# Maximum zone-centre phonon frequency without LO shift of NbWS4 (single layer) as a function of biaxial strain in its plane

At which biaxial strain in its plane does the maximum zone-centre phonon frequency without LO shift of NbWS4 (single layer) reach 424.93 cm⁻¹, within 2.00 cm⁻¹? We answer this with GFN1-xTB calculations in tblite 0.8.0. The calculations can be run at -1.5, 0, +1.5 and +3 % and at no other settings.

A first run at 0 % yields 411.75 cm⁻¹.

The value is too low. With a single point the direction is unclear, so we try +3 %, which gives 380.40 cm⁻¹.

A straight line through the two latest runs hits the target near −1.3 %, so the next run is at −1.5 %. It gives 425.87 cm⁻¹.

With this result inside the tolerance, the search is complete.

The table below lists all runs described above, in the order in which they were made.

<table>
<tr><th>strain (%)</th><th>max. phonon at Γ, no LO shift (cm⁻¹)</th></tr>
<tr><td>0</td><td>411.75</td></tr>
<tr><td>3</td><td>380.40</td></tr>
<tr><td>−1.5</td><td>425.87</td></tr>
</table>